The task is to find, among 9 crystals of space group C2/m that contain oxygen, a crystal whose effective hole mass is 3.2 mₑ to within 0.1 mₑ. Each candidate is calculated separately using VASP with PBEsol. All structures were relaxed beforehand with PBE, and I kept them fixed for the calculations reported here. The table below gives the minimum direct gap of each candidate, as known from earlier calculations.

| candidate | minimum direct gap (eV) |
|---|---|
| HgSiO3 | 0.45 |
| HfSn3O8 | 1.64 |
| MgSiO3 | 4.64 |
| Sc2Si2O7 | 4.45 |
| Lu4ZrSe4O4 | 0.66 |
| Lu4HfSe4O4 | 0.91 |
| LiPbIO | 2.42 |
| NaBiO2 | 1.58 |
| Lu2Si2O7 | 4.58 |

For crystals of space group C2/m that contain oxygen, the effective hole mass is mostly larger where the minimum direct gap is larger, according to earlier results. This guided my choice. The first candidate is Lu4HfSe4O4, with an effective hole mass of 0.4 mₑ. The value is too low. So the next pick is Sc2Si2O7, whose minimum direct gap is larger, at 4.45 eV. It gives 3.2 mₑ. I therefore ended the search here, since this is the crystal I set out to find.